# Finding a given band gap among crystals that contain aluminium

Which of 12 crystals that contain aluminium has a band gap of 2.9 eV, within 0.2 eV? The band gap is calculated with HSE06 in VASP 6.6.1, one candidate at a time. All structures come from an earlier relaxation with PBE.

For guidance, here is the known mean atomic mass of each candidate:

```
candidate           mean atomic mass (u)
Al5InP3N3 (P3m1)                   32.06
AlInSbAs (R3m)                     84.62
AlInCu2S4 (P-3m1)                  49.64
Al3BN4 (P3m1)                      18.47
ZrAl2PbSe6 (I-42m)                 82.62
Al3InAs2P2 (Pm)                    50.94
Sc2Al3GaN6 (Cm)                    27.05
AlPO4 (P3_221)                     20.33
AlGaS3 (R3c)                       38.58
LuTa2AlSe8 (Cm)                    99.63
YAl3N4 (Cmmm)                      28.23
ZnAl2P2I2 (C2)                     62.16
```

Earlier work on crystals that contain aluminium links mean atomic mass to band gap. A higher mean atomic mass mostly comes with a smaller band gap. The choice of candidates follows this.

We start with Al3InAs2P2, which gives 1.8 eV.

This is too low. The next candidate should have a lower mean atomic mass. AlGaS3, at 38.58 u, gives 2.4 eV.

Drawing a straight line through the last two points gives a mean atomic mass near 28.28 u. YAl3N4, at 28.23 u, is the nearest remaining choice. It yields 2.9 eV.

The result matches the target within the tolerance. The search ends with this crystal after three runs.